Goal: a lattice parameter a of 3.907 Å for AgAsSe2 (R-3m), within 0.001 Å, by tuning the pressure. Calculations: SevenNet-l3i5 in SevenNet 0.13.0. The settings open to me are 0, 0.5, 1, 1.5 and 2 GPa, and nothing else.

The first run, at 2 GPa, gives 3.887 Å. So far the result is too low. I know that pressure usually shortens the lattice parameters, so the next setting to try was 1 GPa. It gave 3.900 Å. Drawing a straight line through the last two points puts the target near 0.46 GPa. At 0.5 GPa, the nearest available, the result is 3.907 Å. That matches 3.907 Å within tolerance. Done.